Calculations with CHGNet 0.3.0 in the chgnet package were used to find the biaxial strain in the (110) plane that brings the density of TiVBe4 (F-43m) to 3.54 g/cm³ within 0.01 g/cm³. Calculations are available only at 0, +0.8, +1.6 and +2.4 %.

Starting at 0 %, the calculation gives 3.61 g/cm³. The result is too high. The side of the next step is fixed by the fact that stretching a crystal usually lowers its density, and the run at +1.6 % gave 3.54 g/cm³. The deviation from the target of 3.54 g/cm³ is within the tolerance, and the search ends after two runs.